# Selecting from crystals that contain indium by band gap

Among 9 crystals that contain indium, one with a band gap of 3.47 eV, within 0.10 eV, is sought. The band gap is obtained with LAK in VASP 6.6.1, one candidate per run.

The formation energy of each candidate is known from earlier calculations and is listed below.

```
candidate,structure,formation energy (eV/atom)
Ba3In2O5F2,I4/mmm,-2.8916
ScInO3,R3c,-2.9241
In3As2P,I-4m2,-0.4555
Ga3In2As5,Imm2,-0.4555
InSb,wurtzite,-0.3286
ScZnInO4,R3m,-2.5600
InBSb2,R3m,0.3450
NbIn2SbO8,P2,-2.2362
GaIn3N4,R-3m,0.0361
```

The candidates are crystals that contain indium. For such crystals that contain indium, earlier results link a higher formation energy with a smaller band gap in most cases. The choice relies on this link.

InSb is calculated first and gives 0.00 eV. The value falls short of the target, so the search moves to a lower formation energy. ScInO3, at -2.9241 eV/atom, gives 3.54 eV. This is within the tolerance. The search ends after two runs with this crystal.